Finding a target electron affinity among films that contain aluminium

You wanted to know which of the 12 films that contain aluminium has an electron affinity of 2.1 eV, within 0.1 eV. Since the electron affinity has to be calculated for one candidate at a time, I ran them one after another with LDA in GPAW 26.7.0. Before these calculations, the structures were relaxed with PBEsol. Earlier calculations give the band gap for every candidate, and I have collected these in the following table.

| candidate | crystal structure | film | band gap (eV) |
|---|---|---|---|
| GaAlAs2(11-20) | – | 8 Å, As at the surface | 1.01 |
| Al5GaN6(10-10) | – | 9 Å, Al at the surface | 2.86 |
| ScAlN2(010) | Pmmn | 4.4 Å | 1.41 |
| Al2GaP2N(100) | Imm2 | 9.0 Å | 0.79 |
| AlGaInAs3(10-10) | – | 7 Å, As at the surface | 0.89 |
| AlP(11-20) | wurtzite | 9.7 Å | 1.78 |
| Al2O3(0001) | R-3c | 8.7 Å | 4.94 |
| AlCuSe2(110) | I-42d | 5.9 Å | 0.63 |
| AlGaInSb3(11-20) | P3m1 | 8.9 Å | 0.69 |
| AlBN2(11-20) | – | 9 Å, Al at the surface | 2.72 |
| AlGaInP3(010) | Imm2 | 7.9 Å | 1.11 |
| Y2Al3Ga5N10(11-20) | – | 8 Å, Y at the surface | 1.79 |

Earlier results for films that contain aluminium show that those with a larger band gap mostly have a smaller electron affinity, and I used this to guide the choice. For Al2GaP2N(100), the first one I calculated, the result was 4.6 eV. Since the result was above the target, I moved to Al2O3(0001), with a larger band gap of 4.94 eV, and got 2.1 eV. This is therefore the crystal the search was meant to find, reached after two runs.